## Finding the strain along [001] under uniaxial stress that gives ZrTiO4 (I-4m2) a chosen band gap

Which strain along [001] under uniaxial stress gives ZrTiO4 (I-4m2) a band gap of 3.515 eV? A deviation of up to 0.010 eV is accepted. The band gap is calculated with HSEsol in VASP 6.6.1. Before these calculations, each structure was relaxed with PBE. Runs are possible only at -3, -1.5, 0, +1.5 and +3 %.

The first setting tried is 0 %. It yields 3.569 eV. The value is too high, and one point gives no direction. A second run at +1.5 % gives 3.623 eV. The linear estimate from the last two runs is about -1.5 %. We take -1.5 %, the nearest available, and obtain 3.515 eV. The target is 3.515 eV, and this result lies within the tolerance. We stop here.